## Search over thickness of a hydrogen-capped film with (110) faces for a target ionisation energy of SiC (zinc blende)

Target: an ionisation energy of 5.18 eV (within 0.01 eV) for SiC (zinc blende). The thickness of a hydrogen-capped film with (110) faces is varied and each setting is calculated with PBE in GPAW 26.7.0 with local orbitals. The entries for this crystal cover 4.7, 7.8, 10.9 and 14 Å and no other settings.

Starting at 14 Å, the run gives 4.98 eV.

A value below the target at the end of the range leaves only one direction open. The run with 7.8 Å comes next and gives 5.04 eV.

Right direction, not far enough: the next run is at 4.7 Å, giving 5.18 eV.

The result lies within the tolerance, and the search stops here.